Calculations with PET-OMAD-S in UPET 0.3.1 were used to determine the pressure at which ZrTa6C7 (R-3m) attains a volume per atom of 11.01 Å³, within 0.03 Å³. Within this study, runs can be made at 0, 4, 8 and 16 GPa and at no other setting.

We started at 0 GPa, which gives 11.15 Å³. At this stage the result was too high. It is known that pressure lowers the volume per atom, so 8 GPa was chosen next, giving 10.87 Å³. At 4 GPa, the setting closest to the linear estimate of 4.0 GPa, the result is 11.01 Å³. This lies within the tolerance, and the search for 11.01 Å³ ended after three runs.